The aim is to find, among 10 crystals that contain indium, one whose Fermi velocity is 6.79 ×10⁵ m/s within 0.30 ×10⁵ m/s. Candidates are done one at a time, with PBE in the unnamed code. For each candidate, the mean nearest-neighbour distance is already known from earlier calculations. The values follow.

```
candidate         mean nearest-neighbour distance (Å)
GaInP2 (C2/m)                                   2.631
GaInSb2 (C2/m)                                  2.949
LiInSe2 (P4/mmm)                                2.739
InBSb2 (P3m1)                                   2.456
In2TeSe (P4/mmm)                                3.055
InSn (NiAs type)                                3.111
Li2InPt (F-43m)                                 2.764
LuYIn2 (Heusler)                                3.233
GaInAs2 (C2/m)                                  2.742
GaInSbP (P3m1)                                  2.594
```

Earlier results for crystals that contain indium show that a larger mean nearest-neighbour distance mostly goes with a higher Fermi velocity. This guides the choice among the candidates.

The first calculation, for InSn, gives 10.01 ×10⁵ m/s.

This is above the target. A candidate with a smaller mean nearest-neighbour distance is needed, and Li2InPt (2.764 Å) is chosen. It gives 8.59 ×10⁵ m/s.

The result is above the target, so a crystal with a smaller mean nearest-neighbour distance comes next. This is GaInSbP, with 2.594 Å. Its result is 3.22 ×10⁵ m/s.

By a straight line through the last two results, the target lies near a mean nearest-neighbour distance of 2.707 Å. LiInSe2 comes closest among the rest (2.739 Å) and gives 2.89 ×10⁵ m/s.

Against the rule of thumb, LiInSe2 moved the result further from the target. The mean nearest-neighbour distance alone does not settle it. The search continues. To raise the value toward the target, a crystal with a larger mean nearest-neighbour distance is chosen next: GaInAs2, at 2.742 Å, which gives 6.97 ×10⁵ m/s.

This crystal is the one sought. No further candidates need checking.